We want to know at which pressure the lattice parameter a of VC (rock salt) comes to 4.1257 Å, give or take 0.0040 Å. The calculations were done with PBEsol in ABINIT. I should say that runs are possible at 0, 5, 10, 15 and 20 GPa and at nothing in between.

The first run, at 20 GPa, gave 4.0506 Å. Up to now the value is too low. It is known that pressure usually shortens the lattice parameters. Following that, the search moves on to 10 GPa, where the result is 4.0857 Å.

Going by a straight line through the last two points, the target should be reached near -1.4 GPa. The nearest available setting, 0 GPa, gave 4.1249 Å. That meets the target within the tolerance, so there was no need to go further. In all, the search used three runs.